Here the goal is an electron affinity of 2.7 eV for SiGe (Ama2), within 0.1 eV, and the setting to vary is thickness of a hydrogen-capped film with (010) faces. All runs use PBE0@PBE in GPAW 26.7.0. Structures came from an earlier relaxation with PBEsol. As for the grid, it covers 5.5, 11.1, 16.6 and 22.2 Å and nothing in between, since no other settings could be run.

Starting at 11.1 Å, the result is 3.1 eV. Since the value is too high and a single point gives no direction, I tried 22.2 Å next, which gives 3.3 eV. Moving that way didn't help, so the run goes to 5.5 Å instead. It gives 2.7 eV. That is within tolerance of the target, so the search stops here.